The task is to find, among 14 films that contain oxygen, one whose electron affinity is 4.379 eV, within 0.100 eV. Candidates are calculated one after another with LDA in VASP. The crystal structures had been relaxed with PBE before these calculations. The candidates and their band gap, as found in earlier calculations, are these:

```
candidate         crystal structure                   film  band gap (eV)
HfO2(100)                    Pca2_1                 10.5 Å            3.9
ZnSnO3(0001)                    R-3                  4.8 Å            2.3
SiGeO4(010)                    Cmmm                  9.3 Å            1.8
CdPdO2(110)                    Pmna                  7.0 Å            0.3
YTaO4(010)                     P2/c                 16.6 Å            4.0
GeO2(110)                    rutile                 15.9 Å            1.2
NbVO5(010)                       Cm                  7.5 Å            1.9
CO2(100)                   P4_12_12                  8.2 Å            4.9
HfTiO4(001)                  P2_1/c                 10.4 Å            2.5
Li2Nb2SO5(10-11)                  –  9 Å, S at the surface            2.4
NaAuO2(100)                    C2/m                 11.9 Å            0.8
ScInCdO4(11-20)                 R3m                  8.7 Å            1.4
Zr3HfO8(001)                   Immm                 10.4 Å            2.5
Al2O3(100)                     C2/m                 17.4 Å            4.1
```

Among films that contain oxygen, a larger band gap has mostly gone with a smaller electron affinity in earlier results, and this guides which candidate we try.

1. For SiGeO4(010), the first crystal calculated, the electron affinity is 6.116 eV.
2. The value is above the target. A larger band gap is therefore sought, and Al2O3(100) (4.1 eV) is calculated next, giving 3.060 eV.
3. Because the result is too low, ZnSnO3(0001) is calculated next. Its band gap of 2.3 eV is smaller, and it yields 4.796 eV.
4. That result is too high, so a crystal with a larger band gap comes next: HfTiO4(001), whose band gap is 2.5 eV. It gives 4.362 eV.

The result is close enough to 4.379 eV, so we have found the crystal we were after.